From a set of 9 crystals of 5 elements, a crystal with a band gap of 4.388 eV, within 0.100 eV, is to be found. For this, HSE06@PBE calculations in GPAW are carried out on one candidate after another. All calculations used structures that had previously been relaxed with PBE. Values of mean atomic mass, already available for each candidate, are as follows.

| candidate | structure | mean atomic mass (u) |
|---|---|---|
| SrLaZnSbO6 | F-43m | 51.0 |
| Na2LiGa3Se3S3 | P31m | 49.6 |
| Rb4Si2GeCS2 | Cm | 54.7 |
| YTaSiGeO8 | I-4m2 | 41.5 |
| Al4In4Sb3AsP4 | R3m | 70.7 |
| BaSrMgWO6 | F-43m | 52.9 |
| CsHf2AlS5O | Amm2 | 69.3 |
| MgCdSiGeO6 | R3 | 33.3 |
| Ba2ZrHfSO5 | Imma | 65.6 |

Earlier results show a trend for crystals of 5 elements: those with a higher mean atomic mass mostly have a smaller band gap. Candidates are chosen with this in mind. The search starts with Na2LiGa3Se3S3, for which the calculation gives 1.694 eV. Since the value falls short of the target, the next candidate should have a lower mean atomic mass. The calculation for MgCdSiGeO6, whose mean atomic mass is 33.3 u, gives 4.440 eV. This satisfies the tolerance, so the crystal is the one sought. The search required two runs in total.